This section finds the biaxial strain in the (0001) plane that gives Na3SbSeS3 (R3m) a density of 3.113 g/cm³, within 0.004 g/cm³. All runs used PBE as implemented in the unnamed code. Only -2.25, -1.5, -0.75 and 0 % are available as settings for the runs.

We started at −2.25 %. This gives 3.142 g/cm³. It is known that stretching a crystal usually lowers its density. The result so far was too high, so the next setting was −0.75 %. This gave 3.088 g/cm³. A straight line through the last two runs points to about −1.44 %. The run at −1.5 %, the nearest setting, gives 3.115 g/cm³. This is within the tolerance, and the search ends.